# Matching a required minimum optical phonon frequency within a set of crystals of two elements

Target: a minimum optical phonon frequency of 199 cm⁻¹, within 10 cm⁻¹, among 8 crystals of two elements. Each candidate is calculated with PBEsol+D3(BJ) in VASP 6.6.1, one after the other. Earlier calculations provide the volume per atom for the candidates as follows.

```json
[
  {"candidate": "GaSe (P6_3/mmc)", "volume per atom (Å³)": 23.066},
  {"candidate": "AlP (wurtzite)", "volume per atom (Å³)": 19.987},
  {"candidate": "La2O3 (P-3m1)", "volume per atom (Å³)": 15.538},
  {"candidate": "BN (wurtzite)", "volume per atom (Å³)": 5.822},
  {"candidate": "TeO3 (R-3c)", "volume per atom (Å³)": 11.387},
  {"candidate": "K2Te (antifluorite)", "volume per atom (Å³)": 41.531},
  {"candidate": "InSb (wurtzite)", "volume per atom (Å³)": 33.450},
  {"candidate": "Al2O3 (R-3c)", "volume per atom (Å³)": 8.436}
]
```

The choice of candidate follows a trend from earlier results for crystals of two elements: where the volume per atom is larger, the minimum optical phonon frequency is mostly lower.

Calculation of GaSe comes first and gives 26 cm⁻¹. With the value too low, TeO3 follows, with a smaller volume per atom of 11.387 Å³. It yields 199 cm⁻¹. The value meets the target 199 cm⁻¹ within the tolerance, so this crystal is the result of the search.